This search varies the biaxial strain in the (10-10) plane for NaZr2BiO6 (R3). The target is a maximum zone-centre phonon frequency without LO shift of 789.81 cm⁻¹, give or take 1.00 cm⁻¹. The calculations use r2SCAN in the unnamed code. The runs are limited to -2, -1, 0, +1 and +2 %.

The first run, at 0 %, gives 774.69 cm⁻¹. The value is too low. With one point the direction is unclear. At −1 %, the second run gives 781.77 cm⁻¹. A straight line through the last two runs reaches the target at about −2.1 %. The nearest available setting is −2 %. It gives 789.29 cm⁻¹. The result lies within the tolerance. No further runs are needed.

The table below lists all runs in the order they were made.

```
strain (%),"max. phonon at Γ, no LO shift (cm⁻¹)"
0,774.69
-1,781.77
-2,789.29
```